Of 12 crystals that contain tantalum, we looked for one with a minimum direct gap of 0.756 eV to within 0.100 eV, calculating the minimum direct gap with LDA in SIESTA 5.4.2 for one candidate at a time.

Values of formation energy for all candidates were already available from earlier calculations:

| candidate | structure | formation energy (eV/atom) |
|---|---|---|
| Ba3Ta2PbO9 | P-3m1 | -3.195 |
| Sr2YTaF12 | C222 | -4.103 |
| Ca2TaBiO6 | I4/m | -2.878 |
| Li2TaNbO6 | R3 | -3.134 |
| Li7TaSe6 | R3 | -1.117 |
| TaSbC2 | R3m | 0.690 |
| SrTaNO2 | P4mm | -2.922 |
| Sr2TaInO6 | Fm-3m | -3.104 |
| NaTaO2 | P6_3/mmc | -2.686 |
| KTaO2 | P6_3/mmc | -2.608 |
| TaAu3S4 | P-43m | -0.340 |
| TaSn2BiO6 | Pmm2 | -1.964 |

The choice was guided by earlier results for crystals that contain tantalum: a higher formation energy mostly went with a smaller minimum direct gap.

1. First, KTaO2 was calculated and gave 1.189 eV.
2. Too high: the next choice was TaSn2BiO6, whose formation energy was higher at -1.964 eV/atom. The result was 1.466 eV.
3. The step to TaSn2BiO6 led away from the target, against expectation, so the formation energy did not tell the whole story. The search continued. To bring the value down, we picked Li7TaSe6, with a higher formation energy of -1.117 eV/atom, and obtained 0.750 eV.

With this result the crystal was identified, and the search was complete.